## Searching among crystals that contain arsenic for a prescribed mean nearest-neighbour distance

Among 13 crystals that contain arsenic, the aim is a mean nearest-neighbour distance of 2.45 Å (tolerance 0.01 Å). Candidates are calculated one by one using GFN1-xTB in tblite.

The table lists each candidate with its known mean atomic mass.

| candidate | structure | mean atomic mass (u) |
|---|---|---|
| Al6GaAs6N | Cm | 50 |
| Al6As4PN | Pm | 42 |
| Al2Ga2InAs5 | R3m | 68 |
| AlGa3InAs5 | Imm2 | 73 |
| In4As3P | I2_12_12_1 | 89 |
| Al3InAs2P2 | P1 | 51 |
| Ga2InAs3 | C222 | 80 |
| Ga2In3AsP4 | R3m | 68 |
| Ga2In2SbAs3 | P3m1 | 89 |
| Al4In2As5N | P3m1 | 61 |
| AlB7As8 | P-6m2 | 44 |
| GaIn5AsP5 | Pmm2 | 73 |
| GaIn3AsN3 | P3m1 | 66 |

For crystals that contain arsenic, a larger mean nearest-neighbour distance has mostly been found together with a higher mean atomic mass, and the selection relies on this. For In4As3P, the first candidate, the mean nearest-neighbour distance comes out as 2.61 Å. To lower the result, the search moves to a lower mean atomic mass with AlGa3InAs5 (73 u), which gives 2.47 Å. The value is too high. Next comes Al2Ga2InAs5, with a lower mean atomic mass of 68 u, giving 2.45 Å. After three runs, this crystal is identified as the one sought.